# A target minimum direct gap among crystals of space group I4/mmm

The aim is to find, among 12 crystals of space group I4/mmm, one with a minimum direct gap of 1.069 eV, within a tolerance of 0.200 eV. The calculations use HSE06@PBE in GPAW 26.7.0 and are done one candidate at a time. All crystal structures were first relaxed with PBEsol, and the calculations were then done on those structures.

The table below gives the mean atomic mass of every candidate, which is known beforehand.

| candidate | mean atomic mass (u) |
|---|---|
| CaC2 | 21.37 |
| Na2Li2I2O | 47.09 |
| Ca4Sb2O | 59.98 |
| Na4I2O | 51.68 |
| Ba2SnO4 | 65.34 |
| CaO2 | 24.03 |
| K2MgCl4 | 34.90 |
| Ba3SeO2 | 87.16 |
| Ba4Sb2O | 115.55 |
| Ca2ZnAs2 | 59.08 |
| Ba4As2O | 102.17 |
| Sr2ZrO4 | 47.21 |

Earlier results for crystals of space group I4/mmm show that those with a higher mean atomic mass mostly have a smaller minimum direct gap. This guides the choice of the next candidate.

We start with Sr2ZrO4. Its minimum direct gap is 5.293 eV. The value is too high, which points to a higher mean atomic mass. The next choice, Ba4Sb2O at 115.55 u, yields 1.158 eV. The search therefore ends with this crystal.